The aim is to find the biaxial strain in the (001) plane at which V (bcc) attains a mean nearest-neighbour distance of 2.5589 Å (tolerance 0.0007 Å). Calculations with PBEsol in the unnamed plane-wave code are used to answer this. The admissible settings are limited to -1, -0.5, 0, +0.5 and +1 %.

Starting at -1 %, the value obtained is 2.5556 Å. At this stage the result is too low. It is known that stretching a crystal usually moves its atoms apart. The search therefore moves to -0.5 %, where the value is 2.5592 Å. With this result inside the tolerance, the search stops.